Using PBEsol in CP2K 2026.2, I search for the biaxial strain in the (11-20) plane that gives TiAl (WC type) an in-plane stress of 1.58 GPa, with a tolerance of 0.30 GPa. Runs are possible at -1.6, -0.8, +0.8 and +1.6 %, and at no settings outside this list.

At -1.6 %, the first calculation yields -1.51 GPa. At this point the result was too low. It is known that more stretching needs more tensile stress, so the next run used +0.8 % and gave 1.05 GPa. A linear estimate from the last two runs puts the target near +1.30 %, so I run at +1.6 %, the closest setting available. It gives 2.39 GPa. Between the neighbouring settings +0.8 % and +1.6 % the result passes 1.58 GPa, but it lands within the tolerance at neither. The nearest result is 1.05 GPa, at +0.8 %. A straight-line estimate places the target at about +1.12 %.